**Tuning the lattice parameter a of NbMoN2 (P-6m2) by pressure**

I need the pressure at which NbMoN2 (P-6m2) has a lattice parameter a of 2.9030 Å, with a tolerance of 0.0020 Å. To find it I ran PBE calculations in Quantum ESPRESSO at several settings. I can run the calculation at 0, 2.5, 5, 7.5 and 10 GPa and at no other setting.

My first setting was 0 GPa, which gives 2.9180 Å. Status: the value is too high. From physics, pressure usually shortens the lattice parameters. I therefore ran 2.5 GPa next, which returned 2.9099 Å. From the last two runs, a linear estimate points to about 4.6 GPa, so I chose 5 GPa as the nearest available setting. It gives 2.9019 Å. That is within tolerance, so I stopped there.